Among 12 crystals of space group R3, which one has a formation energy of -0.4087 eV/atom to within 0.1000 eV/atom? We calculate the formation energy with MACE-MPA-0 in MACE, taking one candidate at a time. Earlier calculations provide the mean nearest-neighbour distance of every candidate. These values are collected in the following table.

| candidate | mean nearest-neighbour distance (Å) |
|---|---|
| Zn4Si3GeO12 | 1.851 |
| Mg2TiSiO6 | 1.867 |
| NaLiIr2O6 | 1.989 |
| AlRuBi2O6 | 2.045 |
| Ag2WSnS6 | 2.439 |
| LiTaNbAgO6 | 1.991 |
| ScAlGaInS6 | 2.462 |
| Sc2AlInSe6 | 2.608 |
| MgCdSiGeO6 | 1.894 |
| Sc3BiO6 | 2.122 |
| NiIr3Si4 | 2.432 |
| Ni4Si3Ge | 2.373 |

For crystals of space group R3, earlier results indicate that the formation energy is mostly higher where the mean nearest-neighbour distance is larger. The choice of candidates follows this trend.

The search opens with Zn4Si3GeO12, which gives -2.0134 eV/atom. To raise the value, the next candidate is Ni4Si3Ge, with a larger mean nearest-neighbour distance, namely 2.373 Å. Its result is -0.3794 eV/atom. This crystal therefore meets the target of -0.4087 eV/atom within the tolerance, and the search ends after two runs.